Using EAM in LAMMPS, we searched for the pressure at which the lattice parameter c of Co4PdPt3 (Pmmm) equalled 7.1418 Å within 0.0100 Å. Only 0, 4, 8, 12 and 16 GPa were open to calculation, so the answer had to be chosen from among these values.

A first run was made at 0 GPa. It gave 7.2538 Å.

Given a value that was too high, and given that pressure usually shortens the lattice parameters, the search moved to 4 GPa. The calculation returned 7.1951 Å.

From the last two runs, a linear estimate put the target at about 7.6 GPa. The nearest setting we could use was 8 GPa. It gave 7.1367 Å.

The result was close enough to 7.1418 Å, within the tolerance, and the search stopped here.